Here we search 10 crystals of space group P-6m2 for one with a density of 3.6 g/cm³, with a tolerance of 0.2 g/cm³. Each step is an LDA calculation in CP2K 2026.2 for a single candidate.

Here is the mean atomic mass of each candidate, known before the search begins.

```json
[
  {"candidate": "Co2AsP", "mean atomic mass (u)": 55.94},
  {"candidate": "Co2GeP", "mean atomic mass (u)": 55.37},
  {"candidate": "Al2SeS", "mean atomic mass (u)": 41.25},
  {"candidate": "YHSe", "mean atomic mass (u)": 56.30},
  {"candidate": "GeSiC2", "mean atomic mass (u)": 31.18},
  {"candidate": "Co2SbP", "mean atomic mass (u)": 67.65},
  {"candidate": "Co2BiP", "mean atomic mass (u)": 89.45},
  {"candidate": "CaZnGeSb2", "mean atomic mass (u)": 84.32},
  {"candidate": "Ga2B2AsN3", "mean atomic mass (u)": 34.75},
  {"candidate": "Ti4AlSnC2", "mean atomic mass (u)": 45.15}
]
```

A useful pattern from earlier results: among crystals of space group P-6m2, a higher mean atomic mass mostly comes with a higher density. We will use this as a guide.

We start with Ga2B2AsN3. The calculation gives 4.3 g/cm³. Too high. The next candidate should have a lower mean atomic mass, so we take GeSiC2, at 31.18 u, and get 3.6 g/cm³. This is within the tolerance of the target, so this crystal is the one we were looking for.